### Using the pressure to reach a given lattice parameter a for Hf2SnPbO6 (P4/mmm)

Using GPAW with PBEsol, we search for the pressure at which the lattice parameter a of Hf2SnPbO6 (P4/mmm) equals 4.0748 Å within 0.0030 Å. Calculations are possible at 0, 3, 6 and 9 GPa, but not at any setting in between.

At 0 GPa, the first calculation gives 4.1184 Å. At this stage the value is too high. We know that pressure usually shortens the lattice parameters, so we move to 3 GPa and obtain 4.0964 Å.

From a straight line through the two most recent points, the target lies near 5.9 GPa. At 6 GPa, the nearest available setting, the result is 4.0760 Å. This result is close enough to the target, so no further runs are needed.